For Mg3ZnO4 (R-3m), we search for the share of Zn replaced by Cd that brings the volume per atom to 10.60 Å³, within 0.04 Å³. Each run uses MACE-MPA-0 in MACE. Only the settings 0, 33.3, 66.7 and 100 % are available for a run, and the search stays within them.

The search begins at 66.7 %, which gives 10.35 Å³.

The value is too low, but one run cannot tell us the direction. So we try 33.3 % and obtain 10.07 Å³.

Drawing a straight line through the last two results, we expect the target at about 97 %. The closest setting we can use is 100 %, which yields 10.61 Å³.

The search ends here, since the result matches 10.60 Å³ within the tolerance.